Search among crystals that contain cadmium for a given net spin moment per atom

Out of 10 crystals that contain cadmium, I want one whose net spin moment per atom comes to 2.60 μB within 0.07 μB. The calculations use r2SCAN in the unnamed plane-wave code, and I do them for one candidate at a time. The crystal structures were relaxed beforehand with PBE.

I collected the density of states near the Fermi level of the candidates from earlier calculations in the following table.

```
candidate   structure  DOS within 0.2 eV of the Fermi level (states/eV per atom)
Mn3CdTe4        P-3m1                                                        0.4
GdCdHgPt        F-43m                                                        0.5
CdCu2GeO4       P-3m1                                                        0.4
HfCdCu2O4       P-3m1                                                        0.4
CrCd2FePt2        R3m                                                        0.6
CdCu3O4          P3m1                                                        0.7
MgCd2CuO4        P3m1                                                        0.4
CdCu2SnO4       P-3m1                                                        0.4
Eu3CdO4         Pm-3m                                                        0.8
SrVCdO4          I4mm                                                        0.3
```

My choice follows a trend from earlier results for crystals that contain cadmium: a higher density of states near the Fermi level mostly means a larger net spin moment per atom. Starting with CdCu3O4, I obtain a net spin moment per atom of 0.37 μB. The value lies below the target, which points to a higher density of states near the Fermi level. The next candidate is Eu3CdO4, with 0.8 states/eV per atom, and it yields 2.58 μB. That matches the target of 2.60 μB, and the search ends after two runs.